Suppose we want the density of states near the Fermi level of WMo3N4 (P-6m2) to be 0.387 states/eV per atom, within 0.010 states/eV per atom. At which share of Mo replaced by Ta does this happen? We find out through calculations with r2SCAN, run in the unnamed code. Only 0, 33.3, 66.7 and 100 % are available as settings for the runs, and any answer must be chosen from among them.

A first run at 33.3 % gives us 0.413 states/eV per atom.
That lies above the target, and one run alone cannot tell us the direction. A second run at 66.7 % gives 0.387 states/eV per atom.
The result lies within the tolerance, which means the search is finished. Reaching 0.387 states/eV per atom took two runs.